# Adjustment of biaxial strain in the (111) plane for a prescribed band gap of SiPbO3 (cubic perovskite)

The biaxial strain in the (111) plane at which the band gap of SiPbO3 (cubic perovskite) comes to 1.043 eV, within 0.020 eV, is sought. Calculations were performed with PBE+D3(BJ) in Quantum ESPRESSO. The structures used here were obtained beforehand by relaxation with PBE. No settings other than -1.6, -0.8, 0, +0.8 and +1.6 % were considered in the calculations.

At 0 %, the first run yields 1.304 eV. As the value is too high and a single run gives no direction, a further run at −1.6 % is required. It gives 1.537 eV.

A straight line through the last two runs reaches the target at about +1.79 %. The nearest available setting is +1.6 %, which gives 1.051 eV. This value lies within the tolerance, so the search was concluded after three runs.